For Mg4Ga2O7 (P6_3/mmc), the aim is to find the pressure at which the band gap comes to 3.43 eV, within 0.02 eV, using r2SCAN+rVV10 calculations in VASP 6.6.1. Prior to the calculations reported here, each structure was relaxed with PBEsol. Within this work, runs are possible at 0, 4, 8 and 16 GPa and at no other settings.

Starting at 0 GPa, the calculation gives 3.15 eV.

Because the opening run already used the outermost setting and came out too low, the search could move in one direction only. The next run used 4 GPa, with the result 3.30 eV.

Drawing a straight line through the last two results puts the target at about 7.5 GPa, so the next run is at 8 GPa, the nearest setting available. It gives 3.43 eV.

The tolerance is satisfied at this point, which concludes the search.

The complete set of runs, arranged in the order in which they were made, is given in the table that follows.

\begin{tabular}{lr}
\hline
pressure (GPa) & band gap (eV) \\
\hline
0 & 3.15 \\
4 & 3.30 \\
8 & 3.43 \\
\hline
\end{tabular}